This search concerns Hf3NbN4 (R-3m). We want the biaxial strain in the (0001) plane at which its mean nearest-neighbour distance is 2.243 Å, within 0.001 Å. All runs use PBE in VASP. Pick the setting from this list: -3, -2, -1 and 0 %. Other values cannot be run.

At -2 %, the first run gives 2.228 Å.
With 0 % we get 2.243 Å. We chose this setting because the last value was too low and stretching a crystal usually moves its atoms apart.
The result is within the tolerance. The search is done.